Identification of a crystal with a specified heat capacity at 300 K among crystals of three elements

Among 12 crystals of three elements, a crystal with a heat capacity at 300 K of 15.51 J/(K·mol of atoms) (tolerance 0.20 J/(K·mol of atoms)) was sought. Each candidate was calculated in turn with PBEsol in VASP.

The mean atomic mass was known for each candidate in advance:

```
candidate          mean atomic mass (u)
TiSi3O8 (Pmmm)                    21.68
ScInN2 (P-4m2)                    46.95
La2AsP (P4/mmm)                   95.93
ZrGaNi2 (Heusler)                 69.58
Li2MgIn (Heusler)                 38.25
Sc4Cu3Ru (Im-3m)                  58.94
ZrAlNi2 (Heusler)                 58.90
Sr4TeS3 (Pm-3m)                   71.78
NaInO2 (R-3m)                     42.45
MgPbSe2 (R-3m)                    97.36
Ba2BrN (R-3m)                     92.14
LuAsO4 (I4_1/amd)                 52.31
```

For crystals of three elements, earlier results indicated that the heat capacity at 300 K was mostly higher where the mean atomic mass was higher. The search made use of this.

Run one was done for Sc4Cu3Ru and gave 24.58 J/(K·mol of atoms). The value was above the target. TiSi3O8 followed, with a lower mean atomic mass of 21.68 u, and yielded 15.64 J/(K·mol of atoms). The result met the target of 15.51 J/(K·mol of atoms) within the tolerance, so this was the crystal being sought.